Task: among 11 crystals that contain lithium, find one whose volume per atom is 8.49 Å³, within 0.30 Å³. The volume per atom comes from PBE calculations in VASP, done one at a time. The table below gives the mean atomic mass of each candidate, known in advance.

```
candidate          mean atomic mass (u)
LiSc2AuO4 (C2/m)                  44.73
Li3Zn2SbO6 (C2/m)                 30.78
Li9Ge4 (P6_3/mmc)                 27.15
Li2HfN2 (P-3m1)                   44.08
Li2ZnGe (F-43m)                   37.97
Li2TaSbO6 (R-3)                   41.26
Li2AgPb (F-43m)                   82.24
Li3TaO4 (Pmn2_1)                  33.22
KLiHfN2 (P-4m2)                   50.51
Li3Al2Pd3 (Pmm2)                  49.26
LiScCoH5 (P4/nmm)                 14.48
```

Previous results for crystals that contain lithium suggest a link: a higher mean atomic mass mostly comes with a larger volume per atom. The choice of candidates follows this. KLiHfN2 is calculated first. The result is 17.52 Å³. That is too high, so the next candidate has a lower mean atomic mass: LiScCoH5, with 14.48 u. It gives 8.35 Å³. That matches the target of 8.49 Å³, so this is the crystal sought. The search stops here.